Which of the lanthanum-doped crystals reaches a target change in volume per atom

Calculations with PBEsol, run in the unnamed plane-wave code, are made one candidate at a time to find which of 13 lanthanum-doped crystals reaches a change in volume per atom of -2.578 %, within 0.300 %.

Earlier calculations give the distance to the site's neighbours for every candidate, as shown in the table.

```
candidate    crystal structure                      defect  mean distance to neighbours (Å)
Hf3N4                    I-43d  La-doped, cell of 28 atoms                             2.46
Ba7Ga4As9                 Pmmn  La-doped, cell of 40 atoms                             3.22
AcN                   wurtzite  La-doped, cell of 36 atoms                             2.44
Ba2Nb5O9                P4/mmm  La-doped, cell of 32 atoms                             2.85
MgZnO2                      Cm  La-doped, cell of 32 atoms                             2.25
BaBiO3                    C2/m  La-doped, cell of 30 atoms                             2.43
KHg2                      Imma  La-doped, cell of 24 atoms                             3.70
Pa                         fcc  La-doped, cell of 27 atoms                             3.25
CaCu2O3                   Pmmn  La-doped, cell of 48 atoms                             2.43
MoP                    WC type  La-doped, cell of 36 atoms                             2.64
K2Ag8Te3Se3               Pmm2  La-doped, cell of 32 atoms                             3.82
SrTiO3                  I4/mcm  La-doped, cell of 40 atoms                             2.71
ZrO2                    rutile  La-doped, cell of 24 atoms                             2.33
```

Within lanthanum-doped crystals, those with a larger distance to the site's neighbours have mostly shown a smaller change in volume per atom in earlier results, and this guides the search.

1. The search begins with La-doped MoP. Its change in volume per atom is 3.728 %.
2. Too high. A larger distance to the site's neighbours should help, so La-doped K2Ag8Te3Se3 (3.82 Å) comes next and yields -2.601 %.

That matches the target of -2.578 %, so this is the crystal that was sought.